Target: a density of 6.326 g/cm³ (within 0.010 g/cm³) for YSe (rock salt). The pressure is varied and each setting is calculated with PBEsol in GPAW 26.7.0. The answer is limited to the computed settings, which are 0, 1, 2, 3 and 4 GPa.

At 0 GPa, the starting point, the result is 6.072 g/cm³. The current result is too low, and pressure raises the density. The search therefore moves to 1 GPa. This gives 6.140 g/cm³. A linear estimate through the last two points gives about 3.7 GPa, so the next run is at 4 GPa. It yields 6.330 g/cm³. With this run the target of 6.326 g/cm³ is reached within the tolerance, after three runs in all.

The table below gives every run in the order it was made.

| pressure (GPa) | density (g/cm³) |
|---|---|
| 0 | 6.072 |
| 1 | 6.140 |
| 4 | 6.330 |